Which share of Zr replaced by Hf puts the lattice parameter b of ZrSnS4 (Imma) where we want it

To find the share of Zr replaced by Hf that brings the lattice parameter b of ZrSnS4 (Imma) to 7.37 Å (within 0.01 Å), I ran a series of PET-MAD-S 1.6+D3(BJ) calculations with UPET. For this one, runs can be done at 0, 25, 50, 75 and 100 % and nowhere in between.

At 100 % the result is 7.28 Å. The first run already used the setting at the end of the range, and the value came out too low. That leaves only the settings on one side to try, so the next run was 50 %. It gave 7.33 Å. The linear estimate through the last two runs is about 10 %. Running the nearest setting, 0 %, gives 7.37 Å. That meets the target within the tolerance, and the search ends here.